Which share of Cu replaced by Ag brings the lattice parameter c of Cu3Rh (Cmmm) to its target value

Our aim was to locate the share of Cu replaced by Ag at which Cu3Rh (Cmmm) has a lattice parameter c of 2.7435 Å, allowing a deviation of 0.0080 Å, and we did this through a series of PET-OMat-S calculations in UPET. Only the settings 0, 33.3, 66.7 and 100 % were available for runs, and no values between them have been computed.

A first run at 100 % yielded 2.8016 Å. Since the first result was too high and had come from a setting at the edge of the range, every remaining candidate lay on a single side of it. The search moved to 66.7 %, and this run gave 2.7470 Å. That is close enough to the target of 2.7435 Å, and no further runs were needed.